The aim of this search is a minimum direct gap of 1.236 eV within 0.100 eV among 11 crystals of four elements. The minimum direct gap of each candidate was calculated individually with PBE in SIESTA.

The table below gives the mean nearest-neighbour distance of every candidate, taken from earlier calculations.

```
candidate    structure  mean nearest-neighbour distance (Å)
ScZn2Al3O8        R-3m                               1.9610
Ta2CuAgO6          R32                               2.0527
LaScAl2O6          R32                               1.9806
MgCdC2O6           R-3                               1.4918
Ba3HfTi2O9        Pmm2                               2.1349
La2ScGaO6        Fm-3m                               2.1414
ZrHfGe2O8           P2                               1.9542
LaInTeS            R3m                               3.0861
HfSi2SnO8           P2                               1.8530
InBiTeS2          Imm2                               2.6602
Mg2Hg2Te3Se       Fmm2                               2.7348
```

To choose among the candidates, I relied on earlier results for crystals of four elements: in these, the minimum direct gap is mostly smaller where the mean nearest-neighbour distance is larger.

The first candidate is HfSi2SnO8, whose minimum direct gap comes out as 2.868 eV.

To bring the result down, I turned to InBiTeS2, which has a larger mean nearest-neighbour distance of 2.6602 Å. Its result is 1.378 eV.

Linearly, the last two results suggest a mean nearest-neighbour distance of roughly 2.7371 Å. The nearest remaining candidate, Mg2Hg2Te3Se (2.7348 Å), gives 0.672 eV.

I stopped the search at this point. The results and the search rule put the wanted mean nearest-neighbour distance between 2.6602 Å and 2.7348 Å, but no untried candidate lies in this interval. Of the crystals I computed, InBiTeS2 came closest, at 1.378 eV.